The aim is to find the biaxial strain in the (0001) plane at which ZnS (wurtzite) has a phonon-limited electron mobility at 300 K normal to the strained plane of 450.28 cm²/(V s), to within 3.00 cm²/(V s). Each run uses PBEsol in Quantum ESPRESSO. The mobility also draws on other calculations: HSE06 bands from VASP, and GGA electron–phonon couplings from Quantum ESPRESSO. Only the settings 0, +0.75, +1.5 and +2.25 % can be computed.

Starting at 0 %, the calculation returns 471.01 cm²/(V s). A value too high at the extreme setting leaves settings on one side only. Of these, +1.5 % comes next. Its result is 430.31 cm²/(V s). The last two runs, joined by a straight line, meet the target near +0.76 %. Of the available settings, +0.75 % is closest. It gives 452.04 cm²/(V s). This is within the tolerance, and the search ends.